# Finding the biaxial strain in the (001) plane that gives SiGeO4 (P2/c) its wanted minimum direct gap

This search targets a minimum direct gap of 3.623 eV, within 0.020 eV, for SiGeO4 (P2/c). The variable is the biaxial strain in the (001) plane, and r2SCAN calculations in VASP 6.6.1 supply each value. Before these calculations, the crystal structures had been relaxed with PBE. Runs are available at -1, 0, +1 and +2 % and at no other settings.

At -1 %, the first calculation yields 3.788 eV.
With the first run at the edge of the range and its value too high, every remaining candidate lies on one side. The search turns to +1 % and obtains 3.463 eV.
The linear estimate from the last two runs points to about 0.0 %. We run the nearest available setting, 0 %, and obtain 3.625 eV.
This is within the tolerance of the target value, so the search ends.